### What pressure brings the mean nearest-neighbour distance of AlRu (CsCl type) to a target value

Here the goal is a mean nearest-neighbour distance of 2.5957 Å for AlRu (CsCl type), within 0.0020 Å, and the setting to vary is pressure. All runs use PBE in Quantum ESPRESSO. As for the grid, it covers 0, 2.5, 5 and 7.5 GPa and nothing in between, since no other settings could be run.

The first run, at 0 GPa, gives 2.6011 Å.

Here the physics helps: pressure usually brings the atoms closer together. With the current value too high, the search moves to 2.5 GPa, giving 2.5908 Å. Neither 0 GPa nor 2.5 GPa gets within tolerance, although 2.5957 Å lies between their results and no setting sits between them. Best of the two is 2.5 GPa with 2.5908 Å. Linear interpolation suggests the target corresponds to about 1.3 GPa.